# Search among potassium-doped crystals for a given substitution energy

Task: find, among 12 potassium-doped crystals, a crystal whose substitution energy is 3.7 eV (tolerance 0.1 eV). Method: PET-MAD-S 1.6, program: UPET, one candidate per run.

Previous calculations provide the distance to the site's neighbours of all candidates. They are collected in the following table.

```
candidate   crystal structure                     defect  mean distance to neighbours (Å)
Rb4Au7Sn2                R-3m  K-doped, cell of 26 atoms                           3.8706
Cs2P3                    Fmmm  K-doped, cell of 30 atoms                           3.5215
Rb2SnBr6                Fm-3m  K-doped, cell of 36 atoms                           3.7681
BaGa6Ir                P4/mmm  K-doped, cell of 32 atoms                           3.4336
Rb2TeBr6                Fm-3m  K-doped, cell of 36 atoms                           3.8108
BaPd2As2               I4/mmm  K-doped, cell of 25 atoms                           3.5085
BaSrZrGeO6              F-43m  K-doped, cell of 40 atoms                           2.8455
Ba2SrSi6                  P-1  K-doped, cell of 36 atoms                           3.7015
NaMo3Se3               P6_3/m  K-doped, cell of 28 atoms                           3.4692
BaSi2               CdI2 type  K-doped, cell of 27 atoms                           3.3264
RbCu4S3                P4/mmm  K-doped, cell of 32 atoms                           3.6613
BaAl4                  I4/mmm  K-doped, cell of 25 atoms                           3.5558
```

The choice is guided by earlier results for potassium-doped crystals: in these, a larger distance to the site's neighbours mostly comes with a lower substitution energy.

The search begins with K-doped Rb2TeBr6, which gives 0.2 eV. Too low, so a smaller distance to the site's neighbours is chosen: K-doped BaSrZrGeO6, at 2.8455 Å. Result: 3.7 eV. This is the crystal that was looked for. The search took two runs.